At which strain along [001] under uniaxial stress does the volume per atom of Sc3InN4 (P4/mmm) reach 11.904 Å³, within 0.005 Å³? We answer this with MACE-MPA-0 calculations in MACE 0.3.16. We can only run the calculation at the following settings: 0, +0.5, +1 and +1.5 %.

We begin with +1.5 %, which gives 11.996 Å³. The current value is too high, and since stretching a crystal usually gives it more volume, we choose +1 % for the next run. It yields 11.965 Å³. The linear estimate from the two latest results is about +0.02 %. The closest setting to that is 0 %, which gives 11.904 Å³. With this, we are within the tolerance of the target, and no further runs are needed.